At which pressure does the mean nearest-neighbour distance of Y (hcp) reach 3.439 Å, within 0.005 Å? Runs with PBE in GPAW answer this. Runs are restricted to 0, 1, 2 and 4 GPa, and the search is confined to these settings.

The first run, at 0 GPa, gives 3.539 Å. It is known that pressure usually brings the atoms closer together. Because the current value is too high, the next run used 1 GPa and obtained 3.512 Å.

Drawing a straight line through the last two results puts the target near 3.7 GPa. The run at 4 GPa, the nearest setting, gives 3.441 Å. That result is within the tolerance, and the search stops after three runs.